We searched for the biaxial strain in the (001) plane that brought the volume per atom of SnO2 (rutile) to 11.664 Å³, within 0.030 Å³, using rigid-ion Morse calculations performed with LAMMPS 22 Jul 2025. The grid of settings comprised -2, -1, 0, +1 and +2 % only.

A first calculation was made at 0 % and gave 11.966 Å³.

The result was too high. It is known that stretching a crystal usually gives it more volume. The search therefore moved to -1 %, and this run gave 11.804 Å³.

According to a linear estimate based on the last two runs, the target lay at about -1.9 %. The next run was therefore made at -2 %, giving 11.646 Å³.

This was within the tolerance, and the search ended.